### Crystals of three elements: selection by Fermi velocity

The 12 crystals of three elements considered here are calculated one at a time with RPBE in VASP, until one gives a Fermi velocity of 8.85 ×10⁵ m/s within 0.20 ×10⁵ m/s. Before these calculations, the structures were relaxed with PBE.

The known mean atomic masses of the candidates are as follows.

| candidate | structure | mean atomic mass (u) |
|---|---|---|
| ZrTiN2 | R-3m | 41.78 |
| GeSn2C | R3m | 80.52 |
| NiAu2Sn | F-43m | 142.84 |
| ZrMoN2 | P-6m2 | 53.80 |
| Au2PdSn | F-43m | 154.77 |
| ZrWS2 | Pmm2 | 84.80 |
| MnFeTe2 | P-3m1 | 91.50 |
| MoSiC2 | R3m | 37.01 |
| TiWN2 | P-3m1 | 64.93 |
| Zn2CoMo | P4/mmm | 71.41 |
| Ti2AlGa | Pmmm | 48.11 |
| GaCuTe2 | R-3m | 97.12 |

Earlier results for crystals of three elements show that those with a higher mean atomic mass mostly have a higher Fermi velocity. This guides the choice of candidate. Starting with ZrMoN2, one obtains 4.38 ×10⁵ m/s. With the result below the target, NiAu2Sn follows, having a mean atomic mass of 142.84 u, which is higher. Its result is 6.08 ×10⁵ m/s. The result falls short of the target. The next candidate is therefore Au2PdSn, whose mean atomic mass is higher at 154.77 u, and it yields 8.90 ×10⁵ m/s. The result falls within the tolerance of the target, so this is the crystal being sought.